### Adjusting the biaxial strain in the (001) plane to set the strain normal to the plane of CaCu2O3 (Pmmn)

The aim here is to find the biaxial strain in the (001) plane at which CaCu2O3 (Pmmn) has a strain normal to the plane of 0.664 %, to within 0.100 %, using r2SCAN in the unnamed plane-wave code. The calculations are limited to a fixed set of settings, namely -1, -0.5, +0.5 and +1 %.

A first calculation at +1 % yields −1.137 %.

So far the value is too low. Since a crystal that is stretched in a plane usually gets thinner across it, the next run moves to the side that this points to, with +0.5 %, and gives −0.580 %.

A straight line through the last two runs reaches the target at about −0.62 %. The nearest available setting is −0.5 %, which gives 0.612 %.

Since this lies within the tolerance, no further runs are needed.